### Determination of the strain along [010] under uniaxial stress at which WMoO6 (Amm2) attains a target density

The strain along [010] under uniaxial stress at which the density of WMoO6 (Amm2) reaches 5.411 g/cm³, within 0.007 g/cm³, was sought by calculations at the PET-OMat-S level with UPET. Calculations can be performed only at the following settings: -1.5, 0, +1.5 and +3 %.

A first calculation was made at 0 %, yielding 5.431 g/cm³. So far the result is too high. It is known that stretching a crystal usually lowers its density. Accordingly, +3 % is chosen as the next setting, and 5.361 g/cm³ is obtained.

A linear estimate from the two most recent runs gives about +0.9 %. Since +1.5 % is the nearest available setting, it was used. The result was 5.397 g/cm³. The search is ended without a suitable setting. For the neighbouring settings 0 % and +1.5 %, results on either side of 5.411 g/cm³ were obtained, and neither lies within the tolerance. The nearest result, 5.397 g/cm³, was given by +1.5 %. Linear interpolation between the two places the target at about +0.9 %.